Which biaxial strain in the (0001) plane puts the mean nearest-neighbour distance of Lu2Zn17 (R-3m) at 2.5783 Å, within 0.0006 Å? Calculations with PBEsol in the unnamed code settle it. Runs are only available at 0, +0.8, +1.6 and +2.4 %.

First run at 0 %, result 2.5660 Å.

Stretching a crystal usually moves its atoms apart. With the current value too low, that points to +1.6 %, and the run there gives 2.5738 Å.

Drawing a straight line through the last two results gives about +2.52 %. At +2.4 %, the closest setting, the result is 2.5781 Å.

That meets the target of 2.5783 Å within the tolerance, so no further runs are needed.